Finding a target band gap among crystals that contain nitrogen

I looked among 12 crystals that contain nitrogen for a band gap of 4.890 eV, within 0.200 eV. The band gap was calculated for one candidate after another, with HSE06 in VASP 6.6.1. Before the calculations, the crystal structures had been relaxed with PBEsol.

For all candidates, the mean atomic mass was known beforehand. It is listed here.

| candidate | mean atomic mass (u) |
|---|---|
| B3SbN4 (P-43m) | 26.3 |
| MgCN2 (R-3m) | 16.1 |
| Al4Ga2P5N (P3m1) | 34.7 |
| ScAl2N3 (Immm) | 23.5 |
| Fe2N (P-31m) | 41.9 |
| HfTiN2 (P-6m2) | 63.6 |
| ZrHf3N4 (P4/mmm) | 85.3 |
| Na3PN2O6 (Imm2) | 18.7 |
| Si2Ge3SnN8 (Pm) | 36.1 |
| HfSi4GeN8 (I-4) | 34.0 |
| GaN (rock salt) | 41.9 |
| Pt2BrN (P-4m2) | 121.0 |

I relied on a trend seen in earlier results for crystals that contain nitrogen: where the mean atomic mass is higher, the band gap mostly falls.

My first calculation was for Na3PN2O6. The result is 4.131 eV.

The result lies below the target, so the next candidate was MgCN2, with a lower mean atomic mass of 16.1 u. Its result is 4.998 eV.

I therefore take this crystal as the answer to the search, after two runs in total.